I look for the pressure that gives Er2BiO2 (I4/mmm) a volume per atom of 17.0 Å³, within 0.1 Å³. Method: PBEsol, run in VASP. My choice is limited to 0, 4, 8 and 12 GPa.

I start at 0 GPa. It gives 19.8 Å³.

So far the result is too high. I know that pressure lowers the volume per atom. That points to 4 GPa, and there I got 18.7 Å³.

From a straight line through the last two runs: about 10.2 GPa. Next run at 12 GPa, the closest I can use. Result: 17.0 Å³.

That meets the target of 17.0 Å³, and I end the search.

I collect all runs in the table below, earliest first.

```
pressure (GPa)  volume per atom (Å³)
0                               19.8
4                               18.7
12                              17.0
```